## Screening crystals that contain nitrogen for a chosen band gap

I searched 13 crystals that contain nitrogen for one with a band gap of 4.22 eV, allowing 0.20 eV either way. The band gap of each candidate came from a separate PBE+D4 calculation in CP2K. For the crystal structures, a relaxation with another method, PBE, was done first. The mean atomic mass of every candidate was known beforehand. Here it is:

| candidate | structure | mean atomic mass (u) |
|---|---|---|
| Al2Ga5InN8 | Cm | 39.3 |
| AlIn2N3 | Cmc2_1 | 49.8 |
| Ga2In3Sb4N | R3m | 98.5 |
| K2HN | R3m | 23.3 |
| InN | wurtzite | 64.4 |
| GaBPN | R3m | 31.4 |
| MgZnSi2N4 | Pc | 25.2 |
| Mg2Zn2Si4P3N5 | P1 | 28.4 |
| AlN | rock salt | 20.5 |
| GaIn2N3 | P3m1 | 56.9 |
| LuSbPNF2 | Pm | 63.3 |
| AlN | wurtzite | 20.5 |
| KAgHN | R3m | 40.5 |

Earlier results for crystals that contain nitrogen show that those with a higher mean atomic mass mostly have a smaller band gap. That gives a sensible way to choose which candidate to try. I started with MgZnSi2N4, which gives 3.36 eV. The result is below the target. I therefore moved to a crystal with a lower mean atomic mass, namely AlN (rock salt) (20.5 u), which gives 4.31 eV. This is close enough to the target of 4.22 eV, so the search ends here, after two runs.